Calculations with rigid-ion Morse, carried out in LAMMPS 22 Jul 2025, are used to find the biaxial strain in the (001) plane that brings the in-plane stress of GeSnO4 (P2_1/c) to −3.7 GPa, within 0.5 GPa. The data cover the settings -1, -0.5, +0.5 and +1 % and no others.

Starting at −1 % yields −4.9 GPa.

So far the result is too low, and more stretching needs more tensile stress. The search therefore moves to −0.5 %, which gives −2.4 GPa.

Between −1 % and −0.5 %, which are neighbours among the available settings, the result passes through −3.7 GPa, yet neither run lands within the tolerance. The search ends with −1 % as the closest, at −4.9 GPa. Interpolating linearly gives about −0.76 %.